Our goal here is a band gap of 2.560 eV for HfTiO4 (P2_1), within 0.005 eV. We vary the strain along [001] under uniaxial stress and calculate each setting with PBE in CP2K. We don't relax the structures in these runs. That step uses r2SCAN, a different method, and happens first. The runs are limited to 0, +1, +2 and +3 %, and nothing in between.

We begin with 0 %, which gives 2.471 eV. Starting at an end of the range, we get a value that is too low. That leaves one direction to search in. +1 % comes next and gives 2.512 eV. Fitting a straight line to the last two results, we land at roughly +2.2 %. The closest setting is +2 %, and there we get 2.560 eV. Close enough: the result sits within the tolerance, so the search ends here.